Looking for the biaxial strain in the (001) plane that puts the volume per atom of HfTiO4 (Cmmm) at 11.51 Å³ to within 0.02 Å³, using PBEsol calculations in Quantum ESPRESSO 7.5. The available settings are limited to -1.6, -0.8, 0, +0.8 and +1.6 %, and the answer must be sought among these.

At +1.6 % the first run comes out at 11.64 Å³.

With the value too high and knowing that stretching a crystal usually gives it more volume, we step over to +0.8 %. That run gives 11.52 Å³. That matches 11.51 Å³ within the tolerance. Search finished.